At what share of Si replaced by In does the lattice parameter a of Si5Ge7 (Cm) come to 14.73 Å, within 0.01 Å? Calculations with PBEsol in GPAW 26.7.0 will settle this. It is worth stating the constraint explicitly: the only settings available for runs are 0, 6.67, 10 and 20 %.

A first run at 10 % yields 14.80 Å. The result lies above the target, and one run alone does not tell us the direction. At 0 % we get 14.64 Å.

From a linear estimate based on the last two runs, the target should lie near 5.6 %. The run at 6.67 %, as close as the settings allow, gives 14.72 Å. This is within the tolerance, and the search is complete after three runs.